# Finding a suitable lattice parameter a among crystals of the Cu3Au type

We have 13 crystals of the Cu3Au type and want one with a lattice parameter a of 4.94 Å, within 0.04 Å. The lattice parameter a is calculated for one candidate at a time, with PBEsol+D3(BJ) using VASP 6.6.1.

The following table lists the candidates together with their mean atomic mass, which is already known.

```
candidate,mean atomic mass (u)
Cd3Ir,132.36
HfH3,45.38
Hf3Au,183.11
ScAl3,31.48
GaAg3,98.33
CdCu3,75.76
Sn3Se,108.78
Ga3Se,72.03
In3Se,105.86
Fe3Ge,60.04
ScGa3,63.53
BaPb3,189.73
YPt3,168.54
```

Earlier results for crystals of the Cu3Au type show that those with a higher mean atomic mass mostly have a larger lattice parameter a, and this guides the choice of candidates.

For the first candidate, Ga3Se, the lattice parameter a is 4.23 Å.

Below the target: a higher mean atomic mass is needed, and Cd3Ir, at 132.36 u, gives 4.07 Å.

With Cd3Ir, the value moved away from the target rather than towards it. The mean atomic mass alone does not decide the outcome, so the search goes on. As the value falls short of the target, a crystal with a higher mean atomic mass is chosen next. This is BaPb3, at 189.73 u, and the result is 4.94 Å.

That is close enough to 4.94 Å, and the search ends with this crystal.